Target for this search: a density of 5.882 g/cm³ for Mg2ZnCdO4 (C2/m), within 0.010 g/cm³, set by choosing the biaxial strain in the (100) plane. The runs are done with PBEsol in the unnamed plane-wave code. Runs are possible only at the following settings: -2, -1, 0, +1 and +2 %.

The first run, at 0 %, gives 5.742 g/cm³.

The value so far is too low. Because stretching a crystal usually lowers its density, the next run uses -2 %, which gives 5.883 g/cm³.

With this result inside the tolerance, no further runs are needed.